PBEsol calculations in Quantum ESPRESSO locate the biaxial strain in the (001) plane that gives Zn2SeS (P-4m2) a Poisson's ratio of 0.296, within 0.001. The setup permits calculations at 0, +1.5, +3 and +4.5 % and at no other settings.

The first run, at +1.5 %, gives 0.302. The value exceeds the target. A single run gives no direction, so we try 0 % next and get 0.311. The straight line through the two latest runs hits the target at about +2.5 %. We take +3 %, the nearest setting, and obtain 0.296. The result lies within the tolerance, which ends the search after three runs.